### Finding the thickness of a film with (001) faces that gives TiMo (P2_1/m) its wanted density of states near the Fermi level

This search asks at which thickness of a film with (001) faces TiMo (P2_1/m) reaches a density of states near the Fermi level of 1.846 states/eV per atom, within 0.030 states/eV per atom. GPAW 26.7.0 with PBE supplies the values. The available runs use 5.1, 10.1, 15.2 and 20.2 Å, and nothing lies in between.

We start at 10.1 Å and obtain 1.339 states/eV per atom. This is too low, and a single run does not show which way to go. A second run at 20.2 Å gives 1.267 states/eV per atom. We reverse direction, because the last step increased the distance to the target. At 5.1 Å we get 1.852 states/eV per atom. With this value inside the tolerance, no further run is needed.